Among 9 crystals that contain palladium, I looked for one with an effective hole mass of 0.286 mₑ to within 0.030 mₑ, running r2SCAN in VASP 6.6.1 on one candidate after the other.

Earlier calculations already provide the band gap of all candidates:

```
candidate       structure  band gap (eV)
Mg4PdO6              R-3c          2.492
Ti4PdPt3Sn4         P-43m          0.843
HfPdSn       half-Heusler          0.493
LiTiAlPd            F-43m          0.926
ScPdSb       half-Heusler          0.342
ScPdAs       half-Heusler          0.564
ScPdP        half-Heusler          0.684
ThPdSn       half-Heusler          0.443
BaPdS2               Imma          0.446
```

For crystals that contain palladium, earlier results link a larger band gap to a larger effective hole mass in most cases. This is used to pick the next candidate. Starting with HfPdSn, the calculated effective hole mass is 0.459 mₑ. The result is above the target, so I moved to a crystal with a smaller band gap, namely ScPdSb at 0.342 eV. It gives 0.266 mₑ. This is close enough to 0.286 mₑ, and the search ends here after two runs.